Which of 9 crystals of space group C2 that contain arsenic has a minimum direct gap of 2.22 eV, within 0.10 eV? We calculate the minimum direct gap with HSE06@PBE in GPAW 26.7.0, one candidate at a time. The structures used here come from an earlier relaxation with PBEsol. Each candidate comes with a known mean atomic mass, listed here:

| candidate | mean atomic mass (u) |
|---|---|
| MgCdAs2O7 | 36 |
| Zn2Sn2AsP3 | 67 |
| AlAgAs2P2 | 58 |
| Al6SbAs2P3 | 44 |
| Al2Ga4SbAs4P | 65 |
| Al3Ga4As7 | 63 |
| MgHgAs2O7 | 44 |
| Al5Ga2As7 | 57 |
| MgZnAs2O7 | 32 |

We can lean on earlier results for crystals of space group C2 that contain arsenic. In those, crystals with a higher mean atomic mass mostly had a smaller minimum direct gap. The choice follows this trend. The first candidate is Al2Ga4SbAs4P. Its minimum direct gap comes out as 1.31 eV. That is too low. So next we pick a crystal with a lower mean atomic mass: Al5Ga2As7, at 57 u. It gives 2.25 eV. That is close enough to 2.22 eV. This crystal is the one we wanted.